# Selecting among crystals that contain magnesium by volume per atom

The question to be answered is which of 14 crystals that contain magnesium has a volume per atom of 21.3 Å³, within 0.8 Å³. The volume per atom is calculated for one candidate at a time with PBEsol+D3 in GPAW.

The following table gives the known mean atomic mass of every candidate.

\begin{tabular}{lr}
\hline
candidate & mean atomic mass (u) \\
\hline
MgO (rock salt) & 20.2 \\
Mg2AsI (R3m) & 62.6 \\
MgAlGaSe4 (I-4) & 62.4 \\
MgZnO2 (P4/mmm) & 30.4 \\
Li2Mg2BiAs (P-4m2) & 57.7 \\
MgSe (wurtzite) & 51.6 \\
Mg3ZnS4 (P-43m) & 33.3 \\
Mg3ZnSe4 (P-43m) & 56.8 \\
Mg3Te2Se (I-4m2) & 67.8 \\
Mg3ZnSe2S2 (Cmm2) & 45.0 \\
MgCdS2 (P-4m2) & 50.2 \\
MgCdTe2 (I-42d) & 98.0 \\
MgPbAs2 (P3m1) & 95.3 \\
MgGeAs2 (P3m1) & 61.7 \\
\hline
\end{tabular}

Earlier results for crystals that contain magnesium show that those with a higher mean atomic mass mostly have a larger volume per atom. This is used to guide the choice of the next candidate.

A first calculation is made for Mg2AsI, giving 30.0 Å³. Since the result exceeds the target, the next candidate should have a lower mean atomic mass. Mg3ZnS4 is chosen (33.3 u), and 21.2 Å³ is obtained. Since the target of 21.3 Å³ is met within the tolerance, this crystal is taken as the answer.